For Sc2AlGaN4 (I-4), the strain along [110] under uniaxial stress is varied until the minimum direct gap comes to 2.870 eV within 0.008 eV, with each run calculated by PBEsol in the unnamed code. Runs are possible only at the following settings: -3, -1.5, 0, +1.5 and +3 %.

Starting at 0 %, the calculation gives 2.826 eV. Next comes -3 %, because the value is too low and one run alone does not tell which way to go. This gives 2.711 eV. From the last two runs, a straight line puts the target at about +1.1 %. Closest to that is +1.5 %, with a result of 2.865 eV. The search is complete after three runs, since the value meets the tolerance.